Searching crystals of space group P2_1/m for a target volume per atom

I look among 13 crystals of space group P2_1/m for one with a volume per atom of 34.29 Å³ within 0.70 Å³, calculating each candidate in turn with r2SCAN in the unnamed code.

For all candidates, the mean atomic mass is known in advance:

| candidate | mean atomic mass (u) |
|---|---|
| SiSn2Pb | 118.18 |
| NiPt3Si4 | 94.53 |
| Ti2NiPdSi2 | 52.84 |
| Ge2SiN4 | 32.77 |
| PdPtSiGe | 100.55 |
| SiGe | 50.36 |
| Ti2CuIr | 87.88 |
| AlAu | 111.98 |
| Ti2CuRu | 65.09 |
| AuSn | 157.84 |
| AgMo | 101.91 |
| NiPtSiGe | 88.62 |
| BiSb | 165.37 |

I chose candidates with this in mind: among crystals of space group P2_1/m, earlier results show that the volume per atom is mostly larger where the mean atomic mass is higher.

For AlAu, the first candidate, I get 17.10 Å³. The result is too low. I move to a higher mean atomic mass and try BiSb (165.37 u), which gives 34.40 Å³. This is the crystal I was looking for.